## Screening crystals of space group C2/m by minimum direct gap

Which of 11 crystals of space group C2/m has a minimum direct gap of 4.61 eV, to within 0.10 eV? We calculate the minimum direct gap one candidate at a time with HSE06 in VASP 6.6.1. Structure relaxation had been done separately, with PBEsol.

The mean atomic mass is already known for every candidate and is listed below.

| candidate | mean atomic mass (u) |
|---|---|
| Sb2Te2Se | 115.5 |
| YAlInN3 | 45.5 |
| VInCd2O6 | 48.7 |
| Sc2InN3 | 41.1 |
| Ge3SnO8 | 38.7 |
| Mg3ZnO4 | 25.3 |
| Sr2NiTeO6 | 45.8 |
| In2Si2O7 | 36.2 |
| HfTi3O8 | 37.5 |
| YSc2In3N6 | 50.6 |
| Lu3InN4 | 87.0 |

The choice is guided by a trend seen in earlier results for crystals of space group C2/m: a higher mean atomic mass mostly means a smaller minimum direct gap.

First we calculate YSc2In3N6 and obtain 1.51 eV. The result is below the target. Next is In2Si2O7, with a lower mean atomic mass of 36.2 u, which gives 4.77 eV. From the last two results, a linear estimate suggests a mean atomic mass of about 36.9 u. We take HfTi3O8, the nearest remaining crystal at 37.5 u, and get 3.43 eV. The search ends here without a match. Going by the results so far and the rule that guided the search, the crystal we want should have a mean atomic mass between 36.2 u and 37.5 u, but none of the candidates we have not yet tried falls in that range. The closest result was that of In2Si2O7, at 4.77 eV.